**Identifying a crystal with a prescribed effective hole mass among crystals of space group P4mm**

The goal was to identify which of 13 crystals of space group P4mm has an effective hole mass of 0.20 mₑ to within 0.03 mₑ. For this purpose, the effective hole mass was calculated with PBEsol in the unnamed plane-wave code, one candidate after another. The following table gives, for each candidate, the band gap known from earlier calculations.

| candidate | band gap (eV) |
|---|---|
| TiSnPb2O6 | 2.23 |
| W2SO5 | 0.44 |
| KLaTaBiO6 | 1.55 |
| Pb4TeSe2S | 0.32 |
| Th2BrN2Cl | 2.32 |
| Th2PIO2 | 0.36 |
| SrMg2AsP | 1.54 |
| ZrSn2Pb3O9 | 1.87 |
| ZrSnO3 | 1.28 |
| CaTi2PbO6 | 1.96 |
| ZrTiSn2O6 | 1.47 |
| ZrHf2Pb3O9 | 2.14 |
| ZrTi2Pb3O9 | 1.63 |

The choice of candidates was guided by earlier results for crystals of space group P4mm, in which a larger band gap mostly goes together with a larger effective hole mass.

1. The search started with ZrTiSn2O6, whose effective hole mass comes out as 0.48 mₑ.
2. The value exceeds the target, and we therefore selected W2SO5, whose band gap of 0.44 eV is smaller. Its calculation gives 1.30 mₑ.
3. The value for W2SO5 departs further from the target, against the expected trend, so the band gap evidently does not determine the outcome on its own. We nevertheless continued the search. As the value lies above the target, the search continued with Pb4TeSe2S, which has a smaller band gap of 0.32 eV and gives 0.21 mₑ.

With agreement within the tolerance, this crystal is the one sought, found after three runs.